# Worked exercise: searching crystals that contain zinc for a given band gap

We are given 9 crystals that contain zinc. We look for one whose band gap equals 1.88 eV to within 0.08 eV. Each candidate is calculated separately with LDA+U in VASP. The crystal structures were relaxed beforehand with r2SCAN. Each candidate's mean atomic mass is given below. These values are known before the search begins.

| candidate | structure | mean atomic mass (u) |
|---|---|---|
| Mg3ZnTe2Se2 | C2 | 69 |
| ZnCdO2 | P4/mmm | 52 |
| MgZn2CdO4 | R3m | 41 |
| Li2ZnSiS4 | Pmn2_1 | 29 |
| SrZnO2 | Cmcm | 46 |
| Zn2TeSe | I-42d | 84 |
| Zn2CdSe3 | P6_3mc | 80 |
| CaZnO2 | R-3m | 34 |
| Zn2CdWO6 | Imm2 | 52 |

Among crystals that contain zinc, a higher mean atomic mass mostly goes with a smaller band gap. This is known from earlier results. It helps us choose the next candidate. The first candidate is Zn2TeSe. Its band gap comes out as 1.30 eV. The last result lies below the target. We pick Mg3ZnTe2Se2, since its mean atomic mass of 69 u is lower. Its result is 1.90 eV. This is within the tolerance. So this crystal is the one we were looking for.